Candidates from a set of 9 point defects in crystals that contain oxygen are calculated one at a time with RPBE in SIESTA, until one shows a change in volume per atom of 3.625 % within 0.200 %.

Earlier calculations report the distance to the site's neighbours of all candidates, and the table below summarises these values.

| candidate | crystal structure | defect | mean distance to neighbours (Å) |
|---|---|---|---|
| LiAuO | I4/mmm | 25% Pb | 2.5900 |
| CrO2 | rutile | 12.5% Fe | 1.9218 |
| Cu2S3O12 | R-3 | Zn-doped, cell of 34 atoms | 2.1439 |
| Zr3HfO8 | Pmm2 | Sb-doped, cell of 24 atoms | 2.1726 |
| SnO2 | P4_2/mnm | Bi-doped, cell of 24 atoms | 2.2490 |
| Na6PbO5 | I4mm | 5.56% Cd | 2.2463 |
| BaSnO3 | cubic perovskite | 12.5% K | 3.0800 |
| Ba2SrPbO | P4/mmm | 25% Zr, +3.6% biaxial strain in the (001) plane | 2.0797 |
| Ba2Zr7O16 | R-3 | Hf-doped, cell of 25 atoms | 2.1297 |

For point defects in crystals that contain oxygen, earlier results link a larger distance to the site's neighbours to a larger change in volume per atom in most cases, which directs the search.

The first candidate, Ba2SrPbO with 25% Zr, gives -1.606 %. The value falls short of the target, and we choose Bi-doped SnO2, whose distance to the site's neighbours is larger at 2.2490 Å. It gives 3.493 %. With this result, the search finds the crystal that matches the target of 3.625 %.